## Finding the share of Te replaced by Se that gives Cd5Te4S (R3m) a set lattice parameter c

Task: find the share of Te replaced by Se at which Cd5Te4S (R3m) has a lattice parameter c of 18.86 Å ± 0.05 Å, using PET-OMat-S in UPET 0.3.1. You can run the calculation at 0, 25, 62.5, 75 and 100 %, but at no other setting.

At 62.5 %, the first result is 18.33 Å. The result is below the target, and the direction to move is not yet known. A run at 75 % gives 18.20 Å. From a straight line through the last two points, the target lies at about 12 %. At 0 %, the nearest available setting, the run gives 18.95 Å. The next run, at 25 %, lies inside the bracket formed by 0 % and 62.5 %, which contains the target. It gives 18.70 Å. The search ends without a match. 0 % and 25 % are adjacent settings whose results bracket 18.86 Å, but neither is within the tolerance. Closest: 0 %, giving 18.95 Å. A straight line between the two reaches the target near 9 %.